## Searching films that contain arsenic for a given ionisation energy

Which of these 8 films that contain arsenic has an ionisation energy of 5.347 eV, within 0.020 eV? We find out by calculating one candidate after another with PBEsol in VASP. Earlier calculations give the mean nearest-neighbour distance for each candidate, as follows.

```
candidate,crystal structure,film,mean nearest-neighbour distance (Å)
InAs(110),zinc blende,10.7 Å,2.6241
Al6Sb3AsP2(010),Cm,18.6 Å,2.4524
AlInSbAs(11-20),P3m1,13.0 Å,2.5456
AlGaSbAs(11-20),P3m1,6.2 Å,2.4879
InBAsP(100),Pmn2_1,3.7 Å,2.0705
MgGeAs2(110),I-42d,6.3 Å,2.4453
AlAs(110),zinc blende,12.0 Å,2.4436
Al3In2As5(100),Imm2,6.2 Å,2.4893
```

Earlier results for films that contain arsenic show that those with a larger mean nearest-neighbour distance mostly have a lower ionisation energy. That guides the choice here.

Starting with Al3In2As5(100), we get an ionisation energy of 5.229 eV. The result is below the target, so we move to a smaller mean nearest-neighbour distance. AlAs(110) has 2.4436 Å and gives 5.360 eV. That matches the target of 5.347 eV, so this crystal is the one, found after two runs.